The strain along [001] under uniaxial stress is varied until the calculated minimum direct gap of MgS (rock salt) comes within 0.01 eV of 4.26 eV. All runs use revPBE+D3(BJ) in GPAW. The admissible settings for a run are limited to 0, +1, +2 and +3 %.

The search begins at +3 %, where the result is 4.01 eV. The value from the first run was too low, and that run already used an extreme setting. So the search can only go one way. +1 % comes next and gives 4.18 eV. Drawing a straight line through the two latest results gives about +0.1 % for the target. The run is made at 0 %, the nearest available setting, and yields 4.26 eV. This result lies within the tolerance, and the search ended.